For TiFe8Mo3 (P3m1), the share of Mo replaced by W is to be found at which the lattice parameter c comes to 7.4583 Å ± 0.0001 Å. Each setting is calculated with LDA in VASP. We can perform runs at 0, 33.3, 66.7 and 100 %, but at no other settings.

Run 1 is made at 0 %. It gives 7.4580 Å.

At the outer end of the range, the first run fell short of the target. This leaves one direction open, and the protocol continues with 33.3 %. The value obtained there is 7.4583 Å.

This value satisfies the tolerance, so the protocol stops at this point.